Na2MgPb (P6_3/mmc): determination of the share of Mg replaced by In that yields a specified density of states near the Fermi level

Calculations with PBE in SIESTA 5.4.2 were used to establish at which share of Mg replaced by In the density of states near the Fermi level of Na2MgPb (P6_3/mmc) comes to 0.24 states/eV per atom, with a tolerance of 0.01 states/eV per atom. Runs can be carried out at 25, 50, 75 and 100 % and at no other settings.

The first run, at 50 %, gave 0.33 states/eV per atom. As the result lies above the target and the trend is not yet known, a second point was calculated at 25 %, with the result 0.24 states/eV per atom. This lies within the tolerance, and the search was completed.